We determine the share of O replaced by N for which the lattice parameter a of Al3InO6 (Cm) comes to 12.77 Å, within 0.02 Å, by a sequence of calculations with PET-OMat-S in UPET. At settings other than 0, 5.56, 8.33 and 16.67 %, no runs could be done.

The calculation at 0 % serves as a starting point and gives 12.39 Å. The value from the first run is too low, and that run used the extreme setting. Accordingly, the search continues on the one remaining side with 5.56 %, which gives 12.48 Å.

The change was in the right direction but insufficient, so the setting is moved further to 8.33 %. This gives 12.55 Å. A linear estimate from the last two results places the target near 17.0 %. The run is made at 16.67 %, the closest available setting, and yields 12.77 Å. Since this value satisfies the tolerance, the search terminates after four runs.